At which pressure does the volume per atom of HfTi4N5 (Immm) come to 9.785 Å³, within 0.010 Å³? Calculations with optB88-vdW in CP2K 2026.2 answer this. Runs are available only at the following settings: 0, 2, 4 and 8 GPa.

The first run, at 0 GPa, gives 10.069 Å³. So far the result is too high. It is known that pressure lowers the volume per atom, which points the search toward 4 GPa. That run gives 9.925 Å³. A linear estimate based on the last two runs suggests 7.9 GPa. Since 8 GPa is the nearest setting available, that is where the next run goes. It gives 9.791 Å³. That falls within the tolerance, which completes the search in three runs.